This workflow looks for the pressure that brings the mean nearest-neighbour distance of LiMgAs (half-Heusler) to 2.44 Å, with a tolerance of 0.01 Å. The calculations use LDA+SOC in VASP. Calculations are possible at 0, 5, 10 and 20 GPa. Settings in between these values are not covered.

At 0 GPa, the first calculation gives 2.64 Å. Because pressure usually brings the atoms closer together, and the value so far is too high, the workflow moves to 5 GPa. This run gives 2.57 Å.

From the last two runs, a linear estimate puts the target at about 14.3 GPa. The run is made at 10 GPa, the nearest available setting, and gives 2.51 Å. The last two results define a straight line that reaches the target at about 15.8 GPa. Since the closest setting available is 20 GPa, the next run uses it and gives 2.44 Å. This result is within the tolerance, so the search ends here.